**Matching a target volume per atom within a set of crystals that contain aluminium**

Target: a volume per atom of 12.51 Å³, within 0.50 Å³, among 14 crystals that contain aluminium. Candidates are calculated one at a time with MACE-MPA-0 in MACE.

The mean atomic mass of each candidate is already known:

```json
[
  {"candidate": "La3AlO6", "structure": "Cm", "mean atomic mass (u)": 54.0},
  {"candidate": "Sc4AlInN6", "structure": "Pm", "mean atomic mass (u)": 33.8},
  {"candidate": "AlAuS2", "structure": "P-3m1", "mean atomic mass (u)": 72.0},
  {"candidate": "Al3InAs3P", "structure": "Pm", "mean atomic mass (u)": 56.4},
  {"candidate": "AlCd2Ni", "structure": "Pm", "mean atomic mass (u)": 77.6},
  {"candidate": "AlGa2InCu2O8", "structure": "Pm", "mean atomic mass (u)": 38.3},
  {"candidate": "Al2Fe3Mo3C2", "structure": "P-4m2", "mean atomic mass (u)": 53.3},
  {"candidate": "Mn2AlGa2", "structure": "Cmmm", "mean atomic mass (u)": 55.3},
  {"candidate": "AlGa3In4P8", "structure": "P3m1", "mean atomic mass (u)": 59.0},
  {"candidate": "Al2AsP", "structure": "Cc", "mean atomic mass (u)": 40.0},
  {"candidate": "Al5InSb6", "structure": "P31m", "mean atomic mass (u)": 81.7},
  {"candidate": "AlPb2SbO6", "structure": "P4/mmm", "mean atomic mass (u)": 65.9},
  {"candidate": "ZrAl3", "structure": "I4/mmm", "mean atomic mass (u)": 43.0},
  {"candidate": "TiNbAl6", "structure": "P4/mmm", "mean atomic mass (u)": 37.8}
]
```

The choice relies on earlier results for crystals that contain aluminium: where the mean atomic mass is higher, the volume per atom is mostly larger.

Candidate 1, Mn2AlGa2: volume per atom 14.21 Å³. Too high. Next is Al2Fe3Mo3C2, with the lower mean atomic mass of 53.3 u, giving 12.34 Å³. This crystal is the one sought. Search complete.